For AlGa2As3 (Imm2) we seek the biaxial strain in the (001) plane that brings its band gap to 0.99 eV, allowing a tolerance of 0.01 eV. The calculations are run with PBE+D3(BJ) in VASP. All geometries were taken from earlier relaxations with r2SCAN. It should be borne in mind that the computations are limited to -1.5, -0.75, 0, +0.75 and +1.5 %.

The opening run is made at 0 %, and it returns 0.95 eV. This is too low, and a single run cannot tell us which way to go, so a second run is made at +1.5 %. It gives 0.74 eV.

This was a step in the wrong direction. A run at -1.5 %, on the other side, returns 1.02 eV. With the target bracketed by -1.5 % and 0 %, the next trial is at -0.75 %, which returns 0.99 eV. That result is close enough to the target of 0.99 eV, and the search ends after four runs.